## Finding the biaxial strain in the (001) plane at which TiO2 (I4_1/amd) reaches a set band gap

The aim is the biaxial strain in the (001) plane at which the band gap of TiO2 (I4_1/amd) comes to 2.212 eV, within 0.020 eV. The runs use rev-vdW-DF2 in CP2K. All calculations use structures previously relaxed with PBEsol. Calculations are available only at -2, -1, 0, +1 and +2 %.

A first calculation at +2 % returns 1.935 eV. The opening run, at an extreme setting, gave too low a value. That leaves settings on a single side. Next is 0 %, with a result of 2.116 eV. By a linear estimate the target lies at about −1.1 %. The run at −1 %, the nearest setting, gives 2.225 eV. This matches the target within the tolerance. The search ends here, after three runs.